Target: a lattice parameter a of 8.0244 Å for KEuHfWO6 (F-43m), within 0.0040 Å, set by pressure. Runs use PBEsol in the unnamed plane-wave code. Calculations are available only at 0, 1.5, 3, 4.5 and 6 GPa.

A first run at 4.5 GPa yields 7.9623 Å.
Because pressure usually shortens the lattice parameters, a value that is too low calls for a move to 1.5 GPa. That setting gives 8.0013 Å.
A linear estimate from the last two runs puts the target near -0.3 GPa. The closest setting available is 0 GPa, which gives 8.0219 Å.
The target 8.0244 Å is met within the tolerance, which ends the search after three runs.